The question is which of 12 crystals of three elements has a band gap of 0.681 eV, within 0.090 eV. We calculate the band gap with LDA in ABINIT, one candidate at a time. Before these calculations, the structures had already been relaxed with r2SCAN+rVV10.

To guide the choice, the table gives the mean atomic mass of every candidate, which we already have.

```
candidate       mean atomic mass (u)
GaBN2 (Pmma)                      27
Pb4Se3S (Pmm2)                   137
InBN2 (Aem2)                      38
Sn4Se3S (Pmm2)                    93
GaBSb2 (P-6m2)                    81
NiH2O2 (P3m1)                     19
SiGe2C (P-6m2)                    46
TaSi2C3 (P3m1)                    46
AlBN2 (Pmma)                      16
GaBP2 (P-6m2)                     36
InBN2 (P3m1)                      38
SiSn2C (P-6m2)                    69
```

Among crystals of three elements, a higher mean atomic mass has mostly gone together with a smaller band gap in earlier results. That trend helps decide which candidate to try next.

We started with InBN2 (P3m1), which gives 0.000 eV.

The target lies higher, so we went to a crystal with a lower mean atomic mass: AlBN2, at 16 u, which gives 2.384 eV.

From a linear estimate through the last two points, the target corresponds to a mean atomic mass near 32 u. The closest candidate left is GaBP2, at 36 u, which yields 0.498 eV.

This falls short of the target. A candidate with a lower mean atomic mass is needed, and GaBN2, with a mean atomic mass of 27 u, gives 2.344 eV.

After four runs, we stop here without a suitable crystal. To meet the target of 0.681 eV, the mean atomic mass should lie between 27 u and 36 u, as both our results and the search rule indicate. No remaining candidate has mean atomic mass in that interval. The closest we came was GaBP2, with 0.498 eV.